Finding the strain along [001] under uniaxial stress at which Au2P3 (C2/m) reaches a target density

Using PET-OMat-S in UPET, we search for the strain along [001] under uniaxial stress at which the density of Au2P3 (C2/m) equals 8.310 g/cm³ to within 0.006 g/cm³. We should keep in mind that runs are possible only at 0, +1.5, +3 and +4.5 %.

We begin at 0 %, where the calculation yields 8.350 g/cm³. We know that stretching a crystal usually lowers its density. With the current value too high, this points us toward +1.5 %, and the run there gives 8.309 g/cm³. Since this is within the tolerance of the target, the search ends at this point.